### Locating the biaxial strain in the (001) plane at which MnFeNi9Pt (Amm2) reached the desired volume per atom

In this section, the biaxial strain in the (001) plane was sought at which the volume per atom of MnFeNi9Pt (Amm2) reached 10.880 Å³ to within 0.030 Å³. The runs were made with PBEsol in VASP 6.6.1. Only the settings -1.2, 0, +1.2 and +2.4 % were open to calculation.

The search began at 0 %, where the value came out at 11.056 Å³.

Because stretching a crystal usually gives it more volume, and the value up to this point was too high, −1.2 % was taken as the next setting. It yielded 10.900 Å³.

The result was therefore close enough to the target of 10.880 Å³, and no further runs were made.